At what pressure does the width of the top valence band of CsI (zinc blende) reach 1.72 eV, within 0.07 eV? Calculations with PBE in the unnamed plane-wave code answer the question. Runs were possible at a fixed set of values, namely 0, 2.1, 4.5, 9, 15, 22.5 and 30 GPa.

The first run, at 0 GPa, gives 0.13 eV. Starting at one end of the range gave a value below the target. The search can now only go in one direction. It continues with 2.1 GPa. The result there is 0.31 eV. Drawing a straight line through the last two results points to about 18.6 GPa. The closest setting we can use is 15 GPa. It gives 1.16 eV. The last two runs define a straight line. It hits the target at roughly 23.5 GPa. At 22.5 GPa, the nearest setting, the value is 1.57 eV. That was the right direction, just too short a step. So we push on to 30 GPa. The result is 1.94 eV. No setting hits the target. The results for 22.5 GPa and 30 GPa, two neighbouring settings, bracket 1.72 eV. Both miss by more than the tolerance. The nearest is 22.5 GPa, which gives 1.57 eV. Drawing a straight line between the two results puts the target at roughly 25.5 GPa.